Selecting from crystals that contain zinc by band gap

The task: find, among 14 crystals that contain zinc, a crystal whose band gap equals 2.2 eV to within 0.1 eV. r2SCAN+D3(BJ)-ATM calculations in the unnamed code handle one candidate at a time.

For each candidate, the mean atomic mass is already known:

| candidate | structure | mean atomic mass (u) |
|---|---|---|
| Zn5Te4Se | R3m | 92 |
| MgZn3O4 | P3m1 | 36 |
| ZnCdO2 | R3m | 52 |
| Zn3Ag3Ge2 | Pmm2 | 83 |
| ZnAl2O4 | spinel | 26 |
| Zn4SeS3 | P3m1 | 55 |
| ZnCuAgSnS4 | I-4 | 60 |
| ZnIn2S4 | P6_3mc | 60 |
| MgZnS2 | Pmc2_1 | 38 |
| Mg2Zn2CdSe5 | Imm2 | 69 |
| MgZn3Se4 | P3m1 | 67 |
| MgZn3S4 | P3m1 | 44 |
| ZrZnAgC2 | I-4m2 | 58 |
| ZnGeO3 | R-3 | 37 |

Earlier results on crystals that contain zinc guide the search. In that group, crystals whose mean atomic mass is higher mostly have a smaller band gap.

A first calculation for Zn3Ag3Ge2 yields 0.0 eV.

The value lies below the target, so the next candidate has a lower mean atomic mass: Zn4SeS3 at 55 u, giving 2.2 eV.

This meets the target 2.2 eV, so this crystal is the one we look for. The search ends after two runs.